Control of the band gap of AlGa2InO6 (R3) by strain along [0001] under uniaxial stress

PBE calculations with VASP locate the strain along [0001] under uniaxial stress giving AlGa2InO6 (R3) a band gap of 2.751 eV (tolerance 0.008 eV). Before these calculations, each structure was relaxed with PBEsol. Calculations are available only at -3, 0, +1.5 and +3 %.

We begin at +1.5 % and obtain 2.670 eV. Since the result is too low and a single run fixes no direction, 0 % is tried next and gives 2.735 eV. The last step did not go far enough. The next run, at -3 %, gives 2.773 eV. No available setting reaches the target of 2.751 eV within tolerance. The results for the neighbours -3 % and 0 % lie on either side, with 0 % closest at 2.735 eV. A straight line between them meets the target at about -1.3 %.

The table below lists every run in chronological order.

| strain (%) | band gap (eV) |
|---|---|
| 1.5 | 2.670 |
| 0 | 2.735 |
| -3 | 2.773 |